The question addressed was at which pressure the mean nearest-neighbour distance of SbAsTe2S (R3m) attains 2.8298 Å, within 0.0020 Å. It was answered by r2SCAN+rVV10 calculations performed with VASP 6.6.1. For this search, computations are limited to the settings 0, 1, 2, 3 and 4 GPa.

Initially, 0 GPa was used, and 2.8432 Å was obtained. A value that is too high has been obtained up to this point. Since pressure usually brings the atoms closer together, the setting 1 GPa is selected next, and the result is 2.8311 Å. The tolerance is met, and the search is concluded with two runs in total.